Which biaxial strain in the (010) plane gives Ga2In2As3P (Fmm2) the wanted mean nearest-neighbour distance

We search for the biaxial strain in the (010) plane that brings the mean nearest-neighbour distance of Ga2In2As3P (Fmm2) to 2.4392 Å, with a tolerance of 0.0020 Å. Each run uses PET-OMAD-S in UPET 0.3.1. Only the settings -3, -2, -1 and 0 % are available for runs.

Starting at 0 % gives 2.4594 Å. So far the result is too high. We know that stretching a crystal usually moves its atoms apart. This points to -2 % as the next setting, which gives 2.4378 Å. With 2.4378 Å at -2 %, the target of 2.4392 Å is met after two runs. An interpolation between the runs places exactly 2.4392 Å at about -1.87 %.